Among 11 crystals that contain boron, which one has a minimum direct gap of 2.2 eV, to within 0.1 eV? Each candidate is calculated in turn with vdW-DF-cx, using SIESTA.

Earlier calculations have already provided the volume per atom for all the candidates, which are listed here.

| candidate | volume per atom (Å³) |
|---|---|
| AlB2N3 (Cm) | 9.4 |
| BN (rock salt) | 5.4 |
| GaBO3 (R-3c) | 8.8 |
| BN (R3m) | 8.6 |
| InB3N4 (P-43m) | 8.1 |
| AlBN2 (Amm2) | 10.2 |
| CuBSe2 (I-42d) | 17.4 |
| Al3B5N8 (Pmm2) | 9.8 |
| BN (P6_3/mmc) | 8.7 |
| AlGa3B2N6 (Amm2) | 12.1 |
| BP (wurtzite) | 11.9 |

To guide the choice, we rely on earlier results for crystals that contain boron: where the volume per atom is larger, the minimum direct gap is mostly smaller.

1. First, GaBO3 is calculated, giving a minimum direct gap of 3.9 eV.
2. Since the value is too high, we try AlGa3B2N6, whose volume per atom is larger at 12.1 Å³. The result is 2.2 eV.

The search ends with AlGa3B2N6, whose value of 2.2 eV is within the tolerance.